# Locating a wanted volume per atom among crystals that contain sulfur

Among 10 crystals that contain sulfur, one with a volume per atom of 24.58 Å³ within 0.50 Å³ is the goal. We compute the volume per atom candidate by candidate with PW91 in Quantum ESPRESSO 7.5.

We already know the mean atomic mass of every candidate and list it below.

| candidate | mean atomic mass (u) |
|---|---|
| PtS2 (Pa-3) | 86.4 |
| CsLuS2 (P6_3/mmc) | 93.0 |
| Hg2SeS (P3m1) | 128.1 |
| Zn2SeS (P3m1) | 60.4 |
| Pb2SeS (R-3m) | 131.4 |
| Cd2TeS (P3m1) | 96.1 |
| PtS (P4_2/mmc) | 113.6 |
| SnPbTeS (P4/mmm) | 121.4 |
| ZnS (zinc blende) | 48.7 |
| Zn2TeS (P3m1) | 72.6 |

Earlier results for crystals that contain sulfur show that those with a higher mean atomic mass mostly have a larger volume per atom, and this guides the choice of the next candidate. For the first candidate, ZnS, the calculation gives 20.17 Å³. The value lies below the target, and Zn2TeS, with a higher mean atomic mass of 72.6 u, comes next. The calculation yields 24.64 Å³. This meets the target of 24.58 Å³, so this crystal is the one sought.